Calculations with PBE in Quantum ESPRESSO were run one candidate at a time to find which of 13 crystals of four elements gives a density of 15.736 g/cm³ within 0.200 g/cm³. The candidates and their known mean atomic mass were as follows.

```
candidate           mean atomic mass (u)
SrCuBiO3 (Cmcm)                     68.0
FeNiPtRe (Pmmm)                    124.0
MnCd2NiS4 (P3m1)                    58.3
MgIn2SiO6 (P-6m2)                   37.8
LiY3Cd2Pd2 (R-3m)                   88.9
LiMoP2O8 (P2_1/c)                   24.4
Zr4Co4Sb3P (P-43m)                  83.1
Cs2KInF6 (Fm-3m)                    53.4
Ca2SbPO6 (Fm-3m)                    32.9
Zn4PTe2Br (Pmm2)                    78.4
Zr2HfNi3Sn3 (Imm2)                  99.2
CaIrSO2 (P4/mmm)                    59.3
ZnCdC2O6 (R-3)                      29.8
```

The choice was guided by earlier results for crystals of four elements, among which a higher mean atomic mass mostly went with a higher density. The search started with CaIrSO2, which gave 6.308 g/cm³. With the result too low, the search moved to a higher mean atomic mass: FeNiPtRe (124.0 u), which gave 15.684 g/cm³. This crystal matched the requirement, and the search ended after two runs.